Target: a mean nearest-neighbour distance of 2.7330 Å for LiPdPt6 (P4/mmm), within 0.0006 Å, reached by adjusting the strain along [001] under uniaxial stress. Method: PBE, in VASP. Calculations are available only at the following settings: -3, -2, -1 and 0 %.

At 0 %, the starting point, the calculation gives 2.7364 Å.
The present result is too high, and stretching a crystal usually moves its atoms apart. This points to -1 % as the next setting. There the value comes out at 2.7326 Å.
With this the target of 2.7330 Å is met within the tolerance, and the search is complete.